The aim is to find the biaxial strain in the (010) plane at which YInN2 (P2_1/m) has a volume per atom of 14.01 Å³ to within 0.04 Å³, using r2SCAN in VASP 6.6.1. Calculations can only be run at the following settings: -1.5, 0, +1.5 and +3 %.

Starting at 0 %, we obtain 13.72 Å³.

At this stage the value is too low. Given that stretching a crystal usually gives it more volume, the next setting is +3 %, at 14.26 Å³.

A straight line through the last two runs reaches the target at about +1.6 %. The nearest available setting is +1.5 %, which gives 13.99 Å³.

That falls within the tolerance, which ends the search after three runs.